**Finding the pressure for a set minimum direct gap in CaMgF4 (Cmc2_1)**

The task is to find the pressure that brings the minimum direct gap of CaMgF4 (Cmc2_1) to 7.412 eV, within 0.030 eV. Each run uses PBE in VASP. Only the settings 0, 4, 8 and 16 GPa are available for this search.

At 0 GPa, the first calculation gives 6.729 eV. The opening run takes the outermost setting and falls short of the target. No setting lies further out, so the next candidate is 8 GPa. It gives 7.115 eV. A linear estimate from the last two runs puts the target near 14.2 GPa. The run at 16 GPa, the closest setting available, gives 7.418 eV. This meets the target of 7.412 eV within the tolerance, so no further run follows.